**Search for the biaxial strain in the (0001) plane that gives LaYAlGaO6 (R3) a target density**

At which biaxial strain in the (0001) plane does LaYAlGaO6 (R3) have a density of 6.00 g/cm³? A deviation of up to 0.03 g/cm³ is accepted. The search uses PBE calculations run in VASP. The set of accessible settings is limited to -3, -1.5, 0, +1.5 and +3 %.

At 0 %, the first run gives 6.14 g/cm³. The current value is too high. It is known that stretching a crystal usually lowers its density. The next setting is chosen on that basis. The run uses +3 %. It gives 5.88 g/cm³. A linear estimate from the last two runs gives about +1.6 %. The closest setting available is +1.5 %. The run there gives 6.01 g/cm³. The tolerance is met. The search concludes with three runs in total.